The task is to find which of 9 crystals that contain indium reaches a maximum zone-centre phonon frequency without LO shift of 306 cm⁻¹ ±9 cm⁻¹. Candidates are run one by one with PBE in VASP 6.6.1.

The volume per atom of every candidate is already known from previous calculations:

| candidate | structure | volume per atom (Å³) |
|---|---|---|
| YScInN3 | I4mm | 13.21 |
| Lu3InN | Pm-3m | 20.51 |
| InS | I4/mcm | 26.39 |
| In5As3P2 | R3m | 28.33 |
| LiInO2 | R-3m | 11.31 |
| ScGa2InSe6 | P-3m1 | 25.69 |
| Mg2InTl | F-43m | 25.74 |
| Al4In4Sb3AsP4 | R3m | 27.37 |
| In5AsP4 | I-4m2 | 27.06 |

The choice uses a trend from earlier results for crystals that contain indium: where the volume per atom is larger, the maximum zone-centre phonon frequency without LO shift is mostly lower.

The first candidate is YScInN3, with a maximum zone-centre phonon frequency without LO shift of 567 cm⁻¹. Since the value is too high, the next candidate is In5AsP4, whose volume per atom is larger (27.06 Å³). Result: 313 cm⁻¹. That is the one, so no further candidates need to be checked.